Goal of this search: a density of 5.13 g/cm³ for Mg4Zn3O7 (C2/m), with a tolerance of 0.04 g/cm³. The setting varied is share of Zn replaced by Cd. Calculations use PBE in the unnamed plane-wave code. We may pick from 0, 33.3, 66.7 and 100 %. No other setting can be run.

Run one is at 100 %. It yields 5.65 g/cm³. The first run used the setting at one end of the range. Its result was too high. Only settings on one side remain, so 33.3 % comes next. It gives 5.15 g/cm³. That is close enough to 5.13 g/cm³. The search stops after two runs.